Calculations with r2SCAN in VASP were used to find the strain along [001] under uniaxial stress at which the mean nearest-neighbour distance of HgSnTeSe (Pmm2) came to 2.8432 Å, to within 0.0006 Å. Runs were available for -3, -2, -1 and 0 %, and only for these.

Starting at 0 %, the calculation returned 2.8392 Å. With the first run at the end of the range and its value too low, only one direction was left to search. The run at -1 % followed and returned 2.8430 Å. With this the target of 2.8432 Å was met within the tolerance, and the search stopped.